A target maximum zone-centre phonon frequency without LO shift among crystals of space group P-4m2

The search covers 10 crystals of space group P-4m2. The goal is a maximum zone-centre phonon frequency without LO shift within 10.0 cm⁻¹ of 291.1 cm⁻¹, computed with LDA in Quantum ESPRESSO for one candidate after another. Known values of mean atomic mass for all candidates:

```
candidate	mean atomic mass (u)
CdHgS2	94.28
CdPbSe2	119.39
ZrNbO4	41.35
MgZnO2	30.42
Ga4AsP3	55.84
B2PN	16.65
Al2PN	24.74
GaInN2	53.14
ZnCd2HgS4	77.38
CdZnS2	60.48
```

Earlier results for crystals of space group P-4m2 show that those with a higher mean atomic mass mostly have a lower maximum zone-centre phonon frequency without LO shift. This guides the choice. The first candidate is GaInN2, with a maximum zone-centre phonon frequency without LO shift of 631.9 cm⁻¹. To bring the value down, the next choice has a higher mean atomic mass: CdPbSe2, with 119.39 u, giving 169.8 cm⁻¹. By a linear estimate, the target corresponds to a mean atomic mass of about 102.00 u. The next candidate is CdHgS2, nearest at 94.28 u, which gives 289.2 cm⁻¹. This crystal is the one that was looked for, so the search ends after three runs.